### Which of the crystals of space group C222 has the wanted lattice parameter a?

This example searches among 11 crystals of space group C222. The goal is a lattice parameter a of 5.60 Å, within 0.06 Å. Each run calculates one candidate with PBE in the unnamed plane-wave code.

We start from the mean atomic mass, which is known for all candidates:

```
candidate	mean atomic mass (u)
Si2CO6	18.24
WMo2Sn6	120.89
Zr2CoNi2RuSi4	57.22
In3Sb2As	110.48
Si2SnO6	30.10
ZrTi2VO8	30.49
Sn2CO6	38.38
CuAuSn8	121.02
AuHgGe8	97.86
Ge2CO6	28.14
AuHgPb8	205.52
```

Earlier results for crystals of space group C222 show that those with a higher mean atomic mass mostly have a larger lattice parameter a. We use this to choose the next candidate.

Start with Si2SnO6. Its lattice parameter a is 5.24 Å. The result lies below the target. So we turn to Zr2CoNi2RuSi4, which has a higher mean atomic mass of 57.22 u. Its value is 5.37 Å. A straight line through the last two results puts the target at a mean atomic mass of about 105.20 u. Of the crystals left, In3Sb2As comes nearest, with 110.48 u. It gives 6.49 Å. Too high. We move to a lower mean atomic mass and choose AuHgGe8 (97.86 u). This gives 6.09 Å. Summary of the search. Lower bound on the mean atomic mass: 57.22 u. Upper bound: 97.86 u. Both bounds follow from the results so far and the search rule. Untried candidates in this range: none. Closest result: Zr2CoNi2RuSi4, with 5.37 Å.